**Co4Si3Ge (R3): density as a function of biaxial strain in the (0001) plane**

The question addressed was at what biaxial strain in the (0001) plane the density of Co4Si3Ge (R3) would be 7.15 g/cm³, with a tolerance of 0.01 g/cm³. It was answered by a series of PBE calculations in GPAW 26.7.0. No settings other than -1, -0.5, 0, +0.5 and +1 % could be used for the runs.

Starting at 0 %, the calculation gave a value of 7.20 g/cm³.

The current value was too high, and because stretching a crystal usually lowers its density, the search turned to the side this implied. At +0.5 % the result was 7.15 g/cm³. This value satisfied the tolerance set for the target, and the search finished after two runs in total.